Here the question is at what strain along [001] under uniaxial stress the uniaxial stress of Nb2V2CN3 (Imm2) comes to 6.7 GPa within 1.0 GPa, and it is answered by r2SCAN calculations run in the unnamed code. At -3, -1.5, +1.5 and +3 %, and at no other setting, runs could be performed.

At -3 %, the initial value is -14.0 GPa.

Because more stretching needs more tensile stress, a result that is too low points to +1.5 % as the next setting. That run gives 6.8 GPa.

This lies within the tolerance, so the search ends here.

Between the runs, interpolation gives about +1.48 % as the setting for exactly 6.7 GPa.